The target is a Young's modulus of 138 GPa, within 7 GPa. The candidates are 9 crystals that contain tin. They are calculated one after the other with MACE-MPA-0 in MACE 0.3.16.

The table lists the mean nearest-neighbour distance of each candidate from earlier calculations.

```
candidate             mean nearest-neighbour distance (Å)
Ni2CuSn (Pmmm)                                      2.631
SrSi2Sn2 (P-3m1)                                    2.820
Ba4Zr3SnO12 (P4/mmm)                                2.288
Si9GeSn2 (P31m)                                     2.418
ZnAg2SnS4 (Ama2)                                    2.420
FeRe2SnC (P4/mmm)                                   2.153
Sr2ZrSnO6 (P4/m)                                    2.198
MgSnN2 (P-6m2)                                      2.154
Fe3Sn (Fm-3m)                                       2.608
```

Earlier results for crystals that contain tin show that a larger mean nearest-neighbour distance mostly goes with a lower Young's modulus. This guides the choice among these candidates. We start with SrSi2Sn2, which gives 25 GPa. This is too low. The next candidate should have a smaller mean nearest-neighbour distance. ZnAg2SnS4, at 2.420 Å, gives 40 GPa. Too low. Next comes MgSnN2, whose mean nearest-neighbour distance is smaller at 2.154 Å. Its result is 143 GPa. The result matches the target within the tolerance. The search ends with this crystal after three runs.